Search for a target maximum zone-centre phonon frequency without LO shift among crystals with the rock-salt structure

Among 12 crystals with the rock-salt structure, we seek one with a maximum zone-centre phonon frequency without LO shift of 70.7 cm⁻¹ within 10.0 cm⁻¹. The maximum zone-centre phonon frequency without LO shift is calculated for one candidate at a time with PET-OMAD-S in UPET.

Earlier calculations provide the bulk modulus for every candidate, as summarised in the following table.

```
candidate  bulk modulus (GPa)
LiF                     85.51
LuN                    154.45
AgI                     42.58
YAs                     85.23
LiBr                    29.82
AgCl                    53.41
CaSe                    47.76
ScN                    191.65
RbI                     11.00
NbC                    264.69
SnSb                    54.73
AgBr                    50.72
```

Among crystals with the rock-salt structure, previous calculations indicate that a higher bulk modulus generally accompanies a higher maximum zone-centre phonon frequency without LO shift, and the selection is made accordingly.

The search starts with CaSe, which gives 179.2 cm⁻¹.

This result is too high, so a crystal with a lower bulk modulus is chosen next: RbI, with a bulk modulus of 11.00 GPa. It gives 69.0 cm⁻¹.

Its result meets the target of 70.7 cm⁻¹, so this is the crystal that was looked for.